# Finding the biaxial strain in the (0001) plane that gives Al2PN (P3m1) the volume per atom we want

Here is how I looked for the biaxial strain in the (0001) plane that brings the volume per atom of Al2PN (P3m1) to 14.5 Å³, within 0.1 Å³. All runs used PBEsol in Quantum ESPRESSO 7.5. Runs are possible at -2, -1, 0, +1 and +2 % and at no setting in between.

I started at 0 %, which gave 14.9 Å³. With the current value too high, and given that stretching a crystal usually gives it more volume, the sensible next step was -1 %. It produced 14.8 Å³. Right direction, not far enough. Going on to -2 % gave 14.5 Å³. With that, the target of 14.5 Å³ is met within the tolerance, and the search is done.